The aim was to find the biaxial strain in the (0001) plane that brings the mean nearest-neighbour distance of Sc2Ge2Te5 (P-3m1) to 2.926 Å, within 0.002 Å. The calculations used rev-vdW-DF2 in VASP. The accessible settings are restricted to 0, +1, +2 and +3 %.

A first calculation at 0 % yielded 2.916 Å. So far the result is too low. It is known that stretching a crystal usually moves its atoms apart. The search therefore moves to +2 %. There the value is 2.936 Å. From the last two runs, a linear estimate puts the target at about +1.0 %. The run at the nearest setting, +1 %, yielded 2.926 Å. This lies within the tolerance of the target value. No further runs are needed.